To see where the volume per atom of Y2PCl3 (P4/mmm) comes to 27.59 Å³ within 0.02 Å³, I varied the strain along [110] under uniaxial stress and calculated each case with PET-MAD-S 1.6 in UPET 0.3.1. Of all the settings, only 0, +1, +2 and +3 % are open to me for runs.

My first run, at 0 %, gave 27.15 Å³. The last result was too low, and since stretching a crystal usually gives it more volume, +1 % was the sensible next setting. That run gave 27.30 Å³.

A linear estimate from the two latest runs gives about +2.9 %. The nearest available setting is +3 %, and there the result was 27.60 Å³. That falls within the tolerance, so I did not need further runs. It took three runs in all.